For Ba2SnO4 (I4/mmm), find the strain along [110] under uniaxial stress that gives a volume per atom of 16.275 Å³, to within 0.010 Å³. You compute each setting with rigid-ion Morse in LAMMPS 22 Jul 2025. For this task, you pick your runs from -1, 0, +1 and +2 % and from nothing else.

You start at +1 % and obtain 16.453 Å³. So far the result is too high. We know that stretching a crystal usually gives it more volume. This tells us which side to search, and the next run uses 0 %, which gives 16.361 Å³.

The last two runs, joined by a straight line, suggest about -0.9 %. The closest available choice is -1 %, and it yields 16.271 Å³. This lies within the tolerance, so the search stops.

For reference, the table below repeats each run from this section in the order in which it was performed.

```
strain (%),volume per atom (Å³)
1,16.453
0,16.361
-1,16.271
```